## Selection of a crystal with a given heat capacity at 300 K from crystals that contain nickel

Target: heat capacity at 300 K of 22.5 J/(K·mol of atoms), tolerance 0.1 J/(K·mol of atoms). Candidates: 12 crystals that contain nickel. Method: r2SCAN. Program: VASP 6.6.1. Calculations are made one candidate at a time.

The mean nearest-neighbour distance of each candidate, known from earlier calculations, is listed below.

| candidate | structure | mean nearest-neighbour distance (Å) |
|---|---|---|
| NiSiGe | half-Heusler | 2.399 |
| NiIrSi4 | P4/mmm | 2.368 |
| AlNi | C2/m | 2.439 |
| Ni3IrSi8 | Pm-3m | 2.349 |
| AlNi | Pmmn | 2.458 |
| NiSi2 | fluorite | 2.330 |
| Ni2SiGe3 | Pn-3m | 2.428 |
| Ni3PtSi8 | Pm-3m | 2.359 |
| InNi | CsCl type | 2.700 |
| InNiBi | half-Heusler | 2.765 |
| NiIr3Si8 | Pm-3m | 2.364 |
| Co3NiSi4 | R3 | 2.303 |

Selection rule, valid for crystals that contain nickel: a larger mean nearest-neighbour distance mostly indicates a higher heat capacity at 300 K, according to earlier results.

1. Run 1, Ni3IrSi8: 21.7 J/(K·mol of atoms).
2. To raise the result, AlNi (C2/m) is chosen, whose mean nearest-neighbour distance is larger (2.439 Å). Its value is 22.5 J/(K·mol of atoms).

This crystal meets the criterion, which concludes the search.